Target: a work function of 3.975 eV, within 0.060 eV, among 14 films that contain carbon. Each candidate is calculated separately with PBEsol in VASP 6.6.1.

For each candidate, the mean nearest-neighbour distance from earlier calculations is as follows.

<table>
<tr><th>candidate</th><th>crystal structure</th><th>film</th><th>mean nearest-neighbour distance (Å)</th></tr>
<tr><td>ZrHfC2(100)</td><td>P4/nmm</td><td>8.2 Å</td><td>2.241</td></tr>
<tr><td>Zr2CN(11-20)</td><td>R-3m</td><td>9.8 Å</td><td>2.217</td></tr>
<tr><td>Ti3WC4(11-20)</td><td>R-3m</td><td>4.6 Å</td><td>2.083</td></tr>
<tr><td>TiTaC2(110)</td><td>P4/mmm</td><td>4.4 Å</td><td>2.135</td></tr>
<tr><td>MgBC(11-20)</td><td>P-6m2</td><td>10.0 Å</td><td>1.870</td></tr>
<tr><td>NbC(110)</td><td>rock salt</td><td>11.0 Å</td><td>2.170</td></tr>
<tr><td>TiTaCN(11-20)</td><td>R3m</td><td>4.6 Å</td><td>2.087</td></tr>
<tr><td>Si2GeC(11-20)</td><td>R3m</td><td>8.8 Å</td><td>2.004</td></tr>
<tr><td>Ta3CN2(010)</td><td>Ama2</td><td>13.5 Å</td><td>2.053</td></tr>
<tr><td>SrMg2CO(11-20)</td><td>–</td><td>8 Å, Sr at the surface</td><td>2.150</td></tr>
<tr><td>Hf3C2N(001)</td><td>Immm</td><td>9.7 Å</td><td>2.206</td></tr>
<tr><td>Zr3C2(0001)</td><td>R-3c</td><td>5.4 Å</td><td>2.018</td></tr>
<tr><td>TaNbCN(11-20)</td><td>R3m</td><td>4.7 Å</td><td>2.130</td></tr>
<tr><td>Ta2NbC3(001)</td><td>Cmcm</td><td>6.7 Å</td><td>2.148</td></tr>
</table>

The choice leans on earlier results for films that contain carbon, where a larger mean nearest-neighbour distance has mostly meant a smaller work function.

First candidate: TiTaC2(110). Its work function comes out at 3.658 eV. The result is below the target, so the next candidate should have a smaller mean nearest-neighbour distance. Ti3WC4(11-20) has 2.083 Å and comes out at 4.171 eV. The last two results, joined by a straight line, point to a mean nearest-neighbour distance of about 2.103 Å. Among the candidates left, TiTaCN(11-20) is nearest, with 2.087 Å, and gives 3.964 eV. This result fits, so this crystal is the answer and the search ends.